TaMoSe2S2 (P3m1): solving for the biaxial strain in the (0001) plane that yields a given density

We want to find the biaxial strain in the (0001) plane at which TaMoSe2S2 (P3m1) has a density of 7.7 g/cm³, give or take 0.1 g/cm³. The runs use PBE+D3(BJ) in VASP. Only the following settings are available for runs: -4.5, -3, -1.5 and 0 %.

Running at 0 % first, we obtain 7.2 g/cm³. Running −3 % next gives 7.5 g/cm³. This setting was chosen because the value was too low and stretching a crystal usually lowers its density.

A straight line through the last two runs reaches the target at about −5.0 %. The nearest available setting is −4.5 %, which gives 7.7 g/cm³. That is close enough to 7.7 g/cm³, and the search ends after three runs.